### The volume per atom of TaNiSi2 (I4/mmm) as a function of pressure

The aim here is to find the pressure at which the volume per atom of TaNiSi2 (I4/mmm) reaches 12.877 Å³, within 0.020 Å³. The calculations use PBEsol in CP2K 2026.2. Only the settings 0, 2.5, 5 and 7.5 GPa were available for the calculations.

Starting with 2.5 GPa, we get 13.175 Å³. The value so far is too high. Since pressure lowers the volume per atom, the next setting should lie on the side that corrects this, so we try 7.5 GPa, which gives 12.874 Å³. With this result inside the tolerance, we can stop the search.